**Choosing the strain along [1-100] under uniaxial stress that gives SnS2 (CdI2 type) a target minimum direct gap**

At which strain along [1-100] under uniaxial stress does SnS2 (CdI2 type) reach a minimum direct gap of 1.685 eV, within 0.010 eV? This is answered with PBE+D3(BJ) calculations in VASP. Only the settings -1, -0.5, 0, +0.5 and +1 % are available for calculation.

Run 1 is at -1 % and gives 1.837 eV.

At the starting setting, which lies at one end of the range, the value came out too high. All remaining candidates lie on one side of this setting. Of these, 0 % was run next. Its result is 1.737 eV.

The last two runs, joined by a straight line, point to about +0.52 %. The closest available setting, +0.5 %, gives 1.687 eV.

This is within the tolerance. The search is complete.

All runs described above are collected in the following table in chronological order.

| strain (%) | minimum direct gap (eV) |
|---|---|
| -1 | 1.837 |
| 0 | 1.737 |
| 0.5 | 1.687 |